For FePtSb (P-62m), the volume per atom depends on pressure. The aim is a value of 16.854 Å³, within 0.040 Å³. The calculations are done with MACE-MPA-0 in MACE. The settings at which a calculation may be performed are restricted to 0, 2, 4 and 6 GPa.

A first calculation at 0 GPa gives 17.136 Å³. So far the result was too high. It is known that pressure lowers the volume per atom. That pointed to 2 GPa as the next setting. The run gave 16.862 Å³. The value is close enough to the target. No further runs are needed.